**Matching a target band gap within a set of crystals that contain gallium**

Sequential B1WC calculations in VASP are used to identify, among 10 crystals that contain gallium, a crystal with a band gap of 4.355 eV within 0.100 eV. The calculations used structures relaxed at the HSE06 level.

The mean atomic mass of each candidate is known beforehand and listed below.

\begin{tabular}{lrr}
\hline
candidate & structure & mean atomic mass (u) \\
\hline
GaCuS2 & I-42d & 49.3 \\
GaCuTe2 & I-42d & 97.1 \\
LiGaS2 & I-42d & 35.2 \\
GaInAsP & Pmm2 & 72.6 \\
AgGaS2 & I-42d & 60.4 \\
GaCuS2 & R-3m & 49.3 \\
GaBN2 & P-4m2 & 27.1 \\
ZnGa2O4 & spinel & 38.4 \\
Al3GaCd4As4S4 & R3m & 64.3 \\
GaCdAsS & R3m & 72.3 \\
\hline
\end{tabular}

Previous results for crystals that contain gallium establish a tendency for the band gap to be smaller where the mean atomic mass is higher. The search makes use of this.

The first calculation, for GaCuS2 (I-42d), yields 2.003 eV.

The result is too low. Next is a crystal with a lower mean atomic mass: GaBN2, with 27.1 u. It gives 4.317 eV.

This crystal meets the criterion. The search ends after two runs.